**The share of Te replaced by S required for a set mean nearest-neighbour distance in ZrSnTe4 (single layer)**

Problem: find the share of Te replaced by S for which the mean nearest-neighbour distance of ZrSnTe4 (single layer) equals 2.901 Å within a tolerance of 0.020 Å. Calculations use PBEsol in the unnamed plane-wave code. Consider only 0, 25, 50, 75 and 100 %, since runs at any other setting are not possible here.

Start with 50 %. The result is 2.671 Å. This is too low. One run does not show which direction raises the value, so a second run is made at 0 %. It gives 2.891 Å. The value is accepted. In total, two runs were made.